The target is a volume per atom of 34.3 Å³ for AlIn3Sb4 (Cm), to within 0.1 Å³. Runs with PET-OMat-S+D3(BJ) in UPET at different values of the biaxial strain in the (010) plane are used to locate it. The calculations are restricted to the following settings: 0, +1, +2 and +3 %.

We begin at 0 %, which yields 33.4 Å³. With the value too low, the choice of the next setting follows from the fact that stretching a crystal usually gives it more volume. Accordingly, +1 % is tried next, and it yields 33.9 Å³.

Drawing a straight line through the two most recent points gives roughly +1.8 % for the target. The closest setting we can use is +2 %, and it yields 34.3 Å³. This is within the tolerance, and the search ends with three runs in total.